The question is which of 12 crystals with the Heusler structure has a maximum zone-centre phonon frequency without LO shift of 210 cm⁻¹, within 9 cm⁻¹. The maximum zone-centre phonon frequency without LO shift is calculated with PBEsol in GPAW 26.7.0, for one candidate at a time. For each candidate, the known mean atomic mass is listed below.

| candidate | mean atomic mass (u) |
|---|---|
| CuHg2Bi | 168 |
| Co2PtGe | 96 |
| Ag2AuSn | 133 |
| TaFe2W | 119 |
| VAlCo2 | 49 |
| Co2ReSi | 83 |
| Li2CdPd | 58 |
| LiGaAg2 | 73 |
| BePt2Si | 107 |
| LiCd2Pt | 107 |
| Li2CdSi | 39 |
| NiPt2Ru | 137 |

Earlier results for crystals with the Heusler structure show that those with a higher mean atomic mass mostly have a lower maximum zone-centre phonon frequency without LO shift. This guides the choice. The first calculation is for NiPt2Ru. Its maximum zone-centre phonon frequency without LO shift is 189 cm⁻¹. Since this is too low, Ag2AuSn is chosen next. Its mean atomic mass, 133 u, is lower. It gives 130 cm⁻¹. For Ag2AuSn, the value moved away from the target, against the rule. The mean atomic mass alone does not decide the result. The search continues. As the value is below the target, BePt2Si is chosen next for its lower mean atomic mass of 107 u. It yields 314 cm⁻¹. A linear estimate from the last two results places the target near a mean atomic mass of 122 u. The closest remaining candidate is TaFe2W (119 u). It gives 212 cm⁻¹. So this crystal meets the target of 210 cm⁻¹. The search stops.